# A crystal with a chosen change in volume per atom among point defects in crystals that contain fluorine

Aim: find which of 9 point defects in crystals that contain fluorine has a change in volume per atom of 1.609 %, within 0.040 %. The change in volume per atom is calculated with PBEsol in SIESTA, one candidate at a time.

For each candidate, earlier calculations provide the distance to the site's neighbours. These values are listed below.

| candidate | crystal structure | defect | mean distance to neighbours (Å) |
|---|---|---|---|
| Li4NF | I4_1/a | O-doped, cell of 48 atoms | 2.10 |
| CdSnF6 | R-3 | Ga-doped, cell of 32 atoms | 1.96 |
| MgHgF4 | Cmmm | S-doped, −0.8% biaxial strain in the (100) plane, cell of 24 atoms | 2.41 |
| MgF2 | rutile | 25% O, −2.4% biaxial strain in the (001) plane | 2.02 |
| LiInTl2F6 | Fm-3m | Sn-doped, cell of 40 atoms | 2.17 |
| CaF2 | I4/mmm | 6.25% O, −2% biaxial strain in the (001) plane | 2.35 |
| PbF2 | R-3m | 25% Bi, −3% biaxial strain in the (111) plane | 2.55 |
| Mg3ZnF8 | C2/m | 8.33% Na | 2.20 |
| HfTeF2 | P4/mmm | Bi-doped, cell of 32 atoms | 2.28 |

Among point defects in crystals that contain fluorine, a larger distance to the site's neighbours mostly goes with a larger change in volume per atom, according to earlier results. We use this to choose the next candidate.

1. The first candidate, Ga-doped CdSnF6, gives -2.397 %.
2. Below the target. Next candidate: CaF2 with 6.25% O, with a larger distance to the site's neighbours of 2.35 Å. Result: 0.800 %.
3. A linear estimate places the target near a distance to the site's neighbours of 2.45 Å. The next candidate is S-doped MgHgF4 (2.41 Å), the closest of those remaining, with a result of 1.030 %.
4. Too low. So the next candidate has a larger distance to the site's neighbours. This is PbF2 with 25% Bi, at 2.55 Å. Result: 1.620 %.

This crystal meets the target. The search is complete.